### Screening films that contain oxygen for a target electron affinity

Which of 14 films that contain oxygen has an electron affinity of 5.27 eV, within 0.20 eV? Calculations with PW91 in SIESTA are run for one candidate at a time. Before these calculations, all structures had been relaxed with PBE. The table below lists the band gap for each candidate. These values come from earlier calculations.

```
candidate         crystal structure    film  band gap (eV)
Lu2Si2O7(110)                  C2/m  10.6 Å            4.2
ZnWO4(001)                     P2/c   7.5 Å            2.7
BaAu2PbO4(010)                 C2/m   7.6 Å            0.2
HfGeO4(100)                    Cmmm   6.6 Å            1.5
AgReO4(001)                  I4_1/a   8.7 Å            2.4
HfO2(100)                    Pca2_1   7.9 Å            4.0
ZnP2O6(001)                    C2/c   9.5 Å            2.5
CsClO3(100)                  Pmn2_1  13.1 Å            5.2
AlInCdO4(11-20)                 R3m   8.4 Å            1.1
ZnBeO2(11-20)                  P3m1   5.9 Å            2.7
HfVO4(010)                       Pc   4.9 Å            0.3
Li2TaSbO6(11-20)                R-3   7.8 Å            2.0
GeSnO4(010)                    Cmmm   6.6 Å            1.2
Ga2O3(100)                     C2/m   6.1 Å            2.0
```

Earlier work on films that contain oxygen links the band gap to the electron affinity inversely. Where the band gap is larger, the electron affinity mostly falls. This guides the selection.

First, GeSnO4(010) is examined. Its electron affinity is 6.42 eV. Too high a value calls for a larger band gap. The candidate AgReO4(001), with 2.4 eV, is calculated next and gives 5.03 eV. The value falls short of the target, so the search moves to a smaller band gap. The next candidate, Li2TaSbO6(11-20), has 2.0 eV. It yields 5.15 eV. This crystal meets the target of 5.27 eV within the tolerance. Three runs were needed in total.